# Searching among crystals with the wurtzite structure for a prescribed band gap

To identify which of 10 crystals with the wurtzite structure reaches a band gap of 3.6 eV within 0.2 eV, the band gap is calculated candidate by candidate with G0W0@PBE as implemented in ABINIT 10.8.3. The crystal structures had previously been relaxed with PBEsol. Known values of the mean atomic mass for the candidates are collected in the following table.

\begin{tabular}{lr}
\hline
candidate & mean atomic mass (u) \\
\hline
ZnTe & 96.5 \\
SiGe & 50.4 \\
CdSe & 95.7 \\
CdTe & 120.0 \\
BeSe & 44.0 \\
LiBr & 43.4 \\
MgTe & 76.0 \\
MgO & 20.2 \\
LiCl & 21.2 \\
CdS & 72.2 \\
\hline
\end{tabular}

Earlier results indicate that, within crystals with the wurtzite structure, the band gap mostly falls as the mean atomic mass rises: those with a higher mean atomic mass have a smaller band gap. The search was directed on this basis.

Calculation of ZnTe as the first candidate yields 2.1 eV. The value is too low, and MgTe, having a lower mean atomic mass of 76.0 u, is therefore examined. It gives 3.7 eV. This crystal is therefore the one that was sought, and the search was concluded after two runs.